Target lattice parameter a for GaN (zinc blende): a search over share of Ga replaced by B

Using VASP 6.6.1 with HSE06, the search determines the share of Ga replaced by B at which the lattice parameter a of GaN (zinc blende) equals 4.479 Å, within a tolerance of 0.050 Å. Runs are possible only at the following settings: 0, 25, 75 and 100 %.

The initial run is made at 100 % and returns 3.598 Å. With the starting setting at the edge of what is available and its result below the target, the search can only proceed in one direction. It moves to 75 %, where the calculation returns 3.842 Å. The linear estimate from the last two runs is about 10 %. Taking the nearest available setting, 0 %, the calculation gives 4.498 Å. This meets the target within the allowed tolerance, and the search ends with three runs in total.